### Searching crystals of space group P4/mmm for a wanted value of maximum zone-centre phonon frequency without LO shift

The exercise asked which of 15 crystals of space group P4/mmm had a maximum zone-centre phonon frequency without LO shift of 225.1 cm⁻¹, within 20.0 cm⁻¹. The maximum zone-centre phonon frequency without LO shift was calculated with PET-MAD-S 1.6 in UPET 0.3.1, one candidate at a time. The table below lists the bulk modulus of each candidate, taken from earlier calculations.

| candidate | bulk modulus (GPa) |
|---|---|
| GeSnSeS | 54.2 |
| TiNbCN | 252.7 |
| LiCuCl2 | 51.1 |
| ZrVCN | 260.3 |
| Nb2RuMo | 177.8 |
| Y2Sc5AlN8 | 181.2 |
| NaAgBr2 | 35.0 |
| Y2Sc5GaN8 | 178.6 |
| LaYSb2 | 56.1 |
| Cs2IBr | 12.7 |
| Cs2AuSbI6 | 20.4 |
| Li5GaTeN2 | 38.3 |
| RbNaF2 | 35.7 |
| HgPbTe2 | 41.6 |
| TiTa2Nb2Ru5 | 180.1 |

Among crystals of space group P4/mmm, earlier results showed that the maximum zone-centre phonon frequency without LO shift was mostly higher where the bulk modulus was higher. The search followed this trend.

For the first candidate, NaAgBr2, the calculation gave 175.9 cm⁻¹.

The value lay below the target, so the search moved to a higher bulk modulus. For LiCuCl2, with 51.1 GPa, the calculation gave 227.3 cm⁻¹.

The value was close enough to 225.1 cm⁻¹, and the search stopped with this crystal.